### Finding the pressure that gives LiC (Immm) a set minimum direct gap

The task was to find the pressure that brought the minimum direct gap of LiC (Immm) to 3.86 eV, within 0.02 eV. Calculations were done with r2SCAN in GPAW 26.7.0. Runs were possible only at 0, 2, 4 and 8 GPa.

We started at 0 GPa, which gave 3.99 eV. Because the first run, at an extreme setting, already gave a value that was too high, the search could only move in one direction. 4 GPa came next and gave 3.74 eV. Following a straight line through the previous two runs to about 2.1 GPa, we ran at the nearest setting, 2 GPa, and obtained 3.86 eV. This was within the tolerance, and the search ended after three runs.